I wanted to find out which of 13 crystals that contain oxygen had a refractive index of 2.48, within 0.04. The candidates were calculated one at a time with PBE in VASP 6.6.1. The table below lists the band gap of each candidate, taken from earlier calculations.

| candidate | structure | band gap (eV) |
|---|---|---|
| MgSnO2 | P2_1/m | 1.96 |
| CsSbH2O4 | P2_1 | 2.73 |
| HfSnO4 | Cmmm | 2.15 |
| NaNO3 | R3m | 2.59 |
| CaBi2O4 | Imma | 1.73 |
| CaBi2O4 | Cmcm | 1.12 |
| CO2 | P6_322 | 5.46 |
| MgTiO3 | cubic perovskite | 1.58 |
| LuNbO4 | P2_1 | 2.85 |
| Ba3HfTi2O9 | P-3m1 | 2.13 |
| ZrHfO4 | Pban | 4.28 |
| ZrHfTiGeO8 | P2 | 3.04 |
| Y2AsPO8 | I-4m2 | 4.05 |

Earlier results for crystals that contain oxygen showed that those with a larger band gap mostly had a lower refractive index, and this was used to guide the choice of candidates. The search began with NaNO3. Its refractive index came out as 1.51. Because the result was too low, the search turned to a smaller band gap. CaBi2O4 (Cmcm), with a band gap of 1.12 eV, gave 2.68. A linear estimate based on the last two results gave a band gap of about 1.37 eV. The closest remaining candidate, MgTiO3 at 1.58 eV, gave 2.53. The last two results, joined by a straight line, pointed to a band gap of about 1.73 eV. The next candidate was therefore CaBi2O4 (Imma), with 1.73 eV, and it gave 2.47. This matched the target of 2.48, and the search was stopped.